The aim is a lattice parameter b of 12.13 Å (tolerance 0.01 Å) for ReMo3S8 (Pmm2), to be reached by varying the share of S replaced by Br. Calculations use PBE+D3(BJ) in the unnamed code. Only the settings 0, 3.12, 6.25 and 12.5 % are admissible for the calculations.

Starting from 0 %, the calculation gives 12.06 Å. The first run used a setting at one end of the available range and gave a value below the target, so only settings on one side remain. The next run, at 3.12 %, gives 12.13 Å. This lies within the tolerance, and the search ends after two runs.